Among 14 point defects in crystals that contain silicon, I want one whose substitution energy is 1.94 eV, within 0.20 eV. I run PBEsol in the unnamed code, one candidate after another.

Earlier calculations give the change in volume per atom of each candidate:

| candidate | crystal structure | defect | change in volume (%) |
|---|---|---|---|
| Si3GeO8 | Cmmm | N-doped, cell of 48 atoms | 0.406 |
| Co3Ru2Si5 | P4/mmm | Ni-doped, cell of 40 atoms | 0.236 |
| MoSi2 | I4/mmm | V-doped, cell of 27 atoms | −0.600 |
| HfNi2Si2 | I4/mmm | Mn-doped, cell of 25 atoms | 0.237 |
| Zr5Si3 | P6_3/mcm | Ga-doped, cell of 32 atoms | 0.443 |
| Ti8Si7Ge | C2/m | Sn-doped, cell of 32 atoms | 2.969 |
| WSiGe | C2/m | As-doped, cell of 36 atoms | 0.178 |
| WMoSi4 | Imma | Ga-doped, cell of 36 atoms | 0.450 |
| TaNb2SiC4 | P3m1 | N-doped, cell of 32 atoms | −0.503 |
| ScInSi2O7 | C2 | Ga-doped, cell of 33 atoms | 2.377 |
| NbSi5C6 | P3m1 | B-doped, cell of 48 atoms | 0.898 |
| ZrTiSi2Ge2 | C2 | Cu-doped, cell of 36 atoms | 0.249 |
| CoNi3Si8 | Cmmm | Fe-doped, cell of 24 atoms | −0.553 |
| Si2Sn | Cm | In-doped, cell of 36 atoms | −0.177 |

Among point defects in crystals that contain silicon, a larger change in volume per atom has mostly gone with a higher substitution energy in earlier results. This guides my choice.

Starting with Cu-doped ZrTiSi2Ge2: 1.44 eV. Below target. The next choice is Ga-doped WMoSi4, with a larger change in volume per atom of 0.450 %, giving 0.63 eV. The result for Ga-doped WMoSi4 moved away from the target, against the rule of thumb. So the change in volume per atom is not all that counts. I continue. Being below the target, the result points to a crystal with a larger change in volume per atom. For B-doped NbSi5C6, with 0.898 %, the calculation gives 1.81 eV. That matches 1.94 eV, so the search ends here.